# A search for bulk modulus among crystals of three elements

Target: a bulk modulus of 39.9 GPa, within 6.0 GPa. Candidates: 13 crystals of three elements. Method: PBE in SIESTA, one calculation per candidate.

From previous calculations, the volume per atom of every candidate is known. The table lists them.

| candidate | structure | volume per atom (Å³) |
|---|---|---|
| KPdF3 | cubic perovskite | 15.72 |
| HgCdTe2 | P-4m2 | 35.81 |
| LiAgSe | half-Heusler | 21.14 |
| Ni4Si3Ge | R3 | 12.08 |
| KLiS | P6_3/mmc | 23.38 |
| MgHgS2 | P-4m2 | 24.65 |
| LiScF4 | R-3m | 11.38 |
| HfWO4 | P4/mmm | 10.57 |
| Li2IBr | P4/mmm | 24.18 |
| ZnSiN2 | P3m1 | 10.79 |
| KTaO3 | cubic perovskite | 13.00 |
| InAu2Pd | Pmmm | 18.02 |
| GaAlAs2 | Pmn2_1 | 24.06 |

Among crystals of three elements, a larger volume per atom has mostly gone with a lower bulk modulus in earlier results. That is used here to pick candidates.

First up is MgHgS2, which gives 54.1 GPa. Too high, so the next pick has a larger volume per atom. That is HgCdTe2, at 35.81 Å³, and it comes out at 41.8 GPa. That is a match, which ends the search after two runs.